This study addressed the pressure required for a lattice parameter c of 14.280 Å in La2TeS2 (I4/mmm), within 0.060 Å. The lattice parameter c was calculated with PET-OMat-S using UPET. Only the settings 0, 2, 4 and 6 GPa were available for the calculations.

At 4 GPa, the initial run resulted in 13.876 Å. The next step followed from the fact that pressure usually shortens the lattice parameters. Given that the value so far was too low, 0 GPa was evaluated and produced 14.383 Å. The target lay between the results at 0 GPa and 4 GPa, so the next run was made at 2 GPa, between them. It gave 14.103 Å. Between 0 GPa and 2 GPa, two adjacent settings, the result crossed the target of 14.280 Å without either value falling within the tolerance. The nearest result, 14.383 Å, was obtained with 0 GPa. By linear interpolation, the target corresponded to about 0.7 GPa.